At which share of Nb replaced by Ta does the lattice parameter a of NbP (I4_1md) come to 4.733 Å, within 0.001 Å? Calculations with PET-OMat-S in UPET answer this. Runs are possible at 0, 25, 50, 75 and 100 % only.

The first run, at 0 %, gives 4.741 Å. The first result, from a setting at the end of the range, lies above the target. The remaining settings all lie on one side, and the search picks 50 % from them. This run returns 4.737 Å. Continuing the same way, the search tries 75 %, which yields 4.733 Å. This meets the target of 4.733 Å within the tolerance, so no further run follows.